## Screening crystals that contain molybdenum by elastic constant C11

The question is which of 11 crystals that contain molybdenum has an elastic constant C11 of 535.3 GPa, within 10.0 GPa. We calculate the elastic constant C11 one candidate at a time with PET-OMat-S in UPET.

Earlier calculations give the following volume per atom for each candidate.

```
candidate	structure	volume per atom (Å³)
NbCr2MoN2	P4mm	11.0
MoGe3	Pm-3n	16.1
ZrMoCN	P3m1	11.2
TaMoN	P3m1	13.0
TiMoSiC	R3m	13.0
Ta2VMo3	P4/mmm	16.1
MoTe2	Pa-3	25.5
Ti2MoCN2	I4mm	10.0
NbMo2	P4/mmm	16.5
AlMo4C3	P6_3/mmc	12.0
AlMoN2	P-3m1	9.3
```

The choice is guided by earlier results for crystals that contain molybdenum, where a larger volume per atom usually came with a lower elastic constant C11.

We start with NbMo2. Its elastic constant C11 is 382.9 GPa. The result is below target, so a smaller volume per atom is called for. ZrMoCN has 11.2 Å³ and comes out at 454.0 GPa. That is too low, so we move to a crystal with a smaller volume per atom: AlMoN2, at 9.3 Å³. It gives 528.9 GPa. That matches the target of 535.3 GPa, and the search ends with this crystal.